To find which of 11 crystals that contain vanadium reaches a maximum zone-centre phonon frequency without LO shift of 234.28 cm⁻¹, to within 20.00 cm⁻¹, the candidates go through MACE-MPA-0 calculations in MACE one at a time.

The table shows the bulk modulus for every candidate, taken from earlier calculations.

```
candidate         bulk modulus (GPa)
Hf4VC5 (I4/mmm)                  267
ScVGa2 (Pmmm)                     91
VCrO3 (R-3)                      212
V2InN (P6_3/mmc)                 111
Ta3Nb2VN6 (P3)                   259
VWSi2Ge2 (P4mm)                  168
V6PN2 (P-31m)                    201
TaVN2 (Pmm2)                     314
TiTaV2O8 (Pm)                    167
Zr2TiVSi8 (P2)                   149
VCrB4 (Pmma)                     280
```

Within crystals that contain vanadium, earlier results link a higher bulk modulus to a higher maximum zone-centre phonon frequency without LO shift in most cases. That link steers the choice.

1. The first candidate is Hf4VC5, with a maximum zone-centre phonon frequency without LO shift of 714.18 cm⁻¹.
2. That is too high, so the next candidate should have a lower bulk modulus: ScVGa2, at 91 GPa. It gives 227.94 cm⁻¹.

That matches the target of 234.28 cm⁻¹ within the tolerance, so the search ends with this crystal.